**Selection of crystals of two elements by minimum direct gap**

The question was which of 14 crystals of two elements had a minimum direct gap of 2.8 eV, within 0.1 eV. It was answered by PBE+SOC calculations in FLEUR MaX-R8.1, one candidate after another. Before these calculations, all structures were relaxed with PBEsol. The table below gives the known mean atomic mass of each candidate.

| candidate | mean atomic mass (u) |
|---|---|
| CdS (NiAs type) | 72.23 |
| PbTe (rock salt) | 167.40 |
| Mg3As2 (P-3m1) | 44.55 |
| CdS (wurtzite) | 72.23 |
| TlI (rock salt) | 165.64 |
| Y2O3 (P-3m1) | 45.16 |
| TlCl (rock salt) | 119.91 |
| ZrO2 (fluorite) | 41.07 |
| K2Se (antifluorite) | 52.39 |
| CdTe (zinc blende) | 120.00 |
| TlBr (rock salt) | 142.14 |
| GaN (rock salt) | 41.87 |
| ZnSe (wurtzite) | 72.18 |
| GeTe (R3m) | 100.11 |

The choice of the next candidate was guided by earlier results for crystals of two elements: in these, a higher mean atomic mass was mostly found together with a smaller minimum direct gap. CdS (wurtzite) was taken as the first candidate. Its minimum direct gap was 1.2 eV. Since the value was too low, GaN was calculated next, as its mean atomic mass of 41.87 u was lower. The result was 2.8 eV. This crystal satisfied the target within the tolerance, and no further candidates were checked.